Biaxial strain in the (001) plane required for a target volume per atom in ScCu2 (I4/mmm)

Which biaxial strain in the (001) plane brings the volume per atom of ScCu2 (I4/mmm) to 15.185 Å³, within 0.030 Å³? PET-MAD-S 1.6 calculations in UPET are made at several settings to find out. Runs are available only at -1.6, -0.8, 0, +0.8 and +1.6 %.

At 0 %, the first result is 14.919 Å³. So far the value was too low. The next setting, +1.6 %, lies on the side indicated by the fact that stretching a crystal usually gives it more volume. Its result was 15.193 Å³. The target of 15.185 Å³ is met within the tolerance, and the search is complete.